Calculations with RPBE in VASP 6.6.1 were used to find the thickness of a hydrogen-capped film with (110) faces that brings the electron affinity of SiGe (zinc blende) to 3.38 eV within 0.01 eV. Structural relaxation was carried out beforehand with PBE. The computed settings are restricted to 6, 7.9, 9.9 and 11.9 Å.

Starting at 6 Å, the calculation gives 3.09 eV. An end setting was used first and its value is too low. Only one side is left to search, and 9.9 Å comes next, with 3.33 eV.

The value approached the target but did not reach it. The next run, at 11.9 Å, yields 3.38 eV. With this result inside the tolerance, the search is complete. It required three runs.